Which of 9 films with (010) faces that contain sulfur reaches an electron affinity of 3.97 eV, within 0.02 eV? To answer this, the electron affinity is calculated with HSE06 in VASP 6.6.1, one candidate after another. Before these calculations were carried out, the crystal structures had been relaxed with a different method, PBEsol.

Earlier calculations have already provided the band gap for every candidate, and these values are collected below.

| candidate | crystal structure | film | band gap (eV) |
|---|---|---|---|
| Cu2SnS3(010) | Cc | 11.4 Å | 0.97 |
| ZnHg2Te2S(010) | Imm2 | 8.8 Å | 1.28 |
| Ga10Hg5Se6S4(010) | – | 9 Å, S at the surface | 1.38 |
| GeSn4Te2S3(010) | R3m | 8.3 Å | 1.23 |
| Ge5Te2Se2S(010) | Cm | 8.0 Å | 0.90 |
| ZrHfS4(010) | P2_1/m | 5.6 Å | 1.53 |
| Ge2TeS(010) | Cm | 8.0 Å | 1.21 |
| NaBS2(010) | P2_1/c | 8.2 Å | 3.26 |
| ZnCd3Se3S(010) | Cm | 10.4 Å | 2.55 |

The choice of candidates is guided by earlier results for films with (010) faces that contain sulfur, in which the electron affinity is mostly smaller where the band gap is larger. The search opens with ZnCd3Se3S(010), for which the electron affinity comes to 3.82 eV. Since this is too low, a crystal with a smaller band gap is taken next: ZrHfS4(010), with a band gap of 1.53 eV, which gives 3.97 eV. With this result, the crystal in question is identified as the one that was sought, after two runs in total.